Screening crystals of space group I-4m2 that contain arsenic by Young's modulus

Calculations with PET-MAD-S 1.6 in UPET 0.3.1 are run on one candidate at a time to find which of 9 crystals of space group I-4m2 that contain arsenic has a Young's modulus of 85.5 GPa, within 1.0 GPa. Earlier calculations give the formation energy of each candidate, and these values are listed in the following table.

```
candidate,formation energy (eV/atom)
GaIn2As3,-0.3835
Al2InSb2As,-0.3187
GaIn2SbAs2,-0.3043
In5SbAs2P2,-0.3252
Al3As2P,-0.6493
Al2GaAs2P,-0.5906
Al3Ga2As4P,-0.5652
Al3Sb2As,-0.3499
Ga5As4P,-0.4541
```

Among crystals of space group I-4m2 that contain arsenic, earlier results indicate that a higher formation energy mostly goes with a lower Young's modulus, so the search was steered by the formation energy of each candidate. For Ga5As4P, the first crystal tried, the result is 103.8 GPa. Since the value lies above the target, the search moves to a higher formation energy and takes GaIn2SbAs2 (-0.3043 eV/atom), which yields 69.4 GPa. The last two results, joined by a straight line, point to a formation energy of about -0.3744 eV/atom. Since GaIn2As3 comes nearest among those left, with -0.3835 eV/atom, it is calculated next and gives 76.8 GPa. The search ended after three runs without a match. Taken together, the results so far and the rule that guided the search point to a crystal with a formation energy between -0.4541 eV/atom and -0.3835 eV/atom, but none of the untried candidates falls in that range. The closest result was that of GaIn2As3, at 76.8 GPa.